**Finding the biaxial strain in the (10-10) plane that gives ZnHgS2 (P3m1) a chosen strain normal to the plane**

This search looks for the biaxial strain in the (10-10) plane that gives ZnHgS2 (P3m1) a strain normal to the plane of −0.53 %, to within 0.10 %. Each run is a PBEsol calculation in GPAW. Calculations are available only at -1, -0.5, +0.5 and +1 %.

The search starts at −0.5 %. This gives 0.55 %.

So far the value was too high. The search moved to +1 % because a crystal that is stretched in a plane usually gets thinner across it. This run gave −1.08 %.

The last two runs define a straight line. It meets the target at about +0.49 %. The next run is at +0.5 %, the nearest setting. The result is −0.54 %.

This is close enough to the target. The search took three runs in all.